It was to be found which of 10 sheets that contain lead reaches an in-plane Young's modulus of 12.1 N/m, within 2.0 N/m. For this, the candidates were calculated one at a time with PBEsol, using the unnamed code.

Listed below is the mean nearest-neighbour distance of each candidate, taken from earlier calculations.

```
candidate   mean nearest-neighbour distance (Å)
PbICl                                      2.99
PbSnS2                                     2.60
Sn2Pb2SeS3                                 2.63
PbBr2                                      3.03
PbCl2                                      2.89
CdPb2Br6                                   2.83
Pb2BrN                                     2.44
SnPbSe2                                    2.72
SnPbO2                                     2.21
Cd2PbBr6                                   2.80
```

Among sheets that contain lead, earlier results indicate that the in-plane Young's modulus is mostly lower where the mean nearest-neighbour distance is larger. This served as a guide in the search.

The search was started with PbSnS2, which gave 52.6 N/m. Too high a result was obtained, and the next candidate, PbBr2, was picked for its larger mean nearest-neighbour distance of 3.03 Å. Its result is 14.1 N/m. The search ended with PbBr2: its value of 14.1 N/m meets the target, after two runs.